## Search over share of In replaced by Al for the target band gap of InAs (zinc blende)

Target: a band gap of 0.16 eV for InAs (zinc blende), tolerance 0.07 eV. Variable: share of In replaced by Al. Calculations: PBEsol in Quantum ESPRESSO 7.5. The set of permitted settings is 0, 25, 50, 75 and 100 %. Runs outside this set are not possible.

The search starts at 50 %, which gives 0.62 eV.

Too high. To establish the direction, the next run is at 100 %, which gives 1.33 eV.

From a straight line through the two latest results, the target falls at roughly 18 %. The closest available setting is 25 %. It yields 0.18 eV.

This satisfies the tolerance, so no further runs are needed. Total: three runs.